Screening crystals of space group R3 for a chosen band gap

The task is to find which of 9 crystals of space group R3 has a band gap of 5.09 eV, within 0.30 eV. The band gap is calculated one candidate at a time with HSE06 in the unnamed code. Before these calculations, the structures were relaxed with PBEsol, which is a different method from the one used for the values here.

What we did know from the start is the mean atomic mass of each crystal:

\begin{tabular}{lr}
\hline
candidate & mean atomic mass (u) \\
\hline
MgZnSn2O6 & 42.31 \\
Mn4Si3Ge & 47.08 \\
LaAl2GaO6 & 35.86 \\
MgHfAl2O6 & 35.28 \\
MgSc2HfO6 & 38.87 \\
Mg2CdHg3O6 & 71.57 \\
SrGeSb & 94.00 \\
Al2GaInO6 & 33.45 \\
La2TiBiO6 & 63.07 \\
\hline
\end{tabular}

Among crystals of space group R3, a higher mean atomic mass has mostly gone with a smaller band gap in earlier results. I used that to guide the choice. I started with SrGeSb, which gives 0.00 eV. This is less than the target, which points toward a lower mean atomic mass. Mn4Si3Ge, with 47.08 u, gives 0.00 eV. The value is too low. Going to a lower mean atomic mass leads to Al2GaInO6 at 33.45 u, which gives 4.97 eV. This crystal is the answer, since its result is within the tolerance of the target.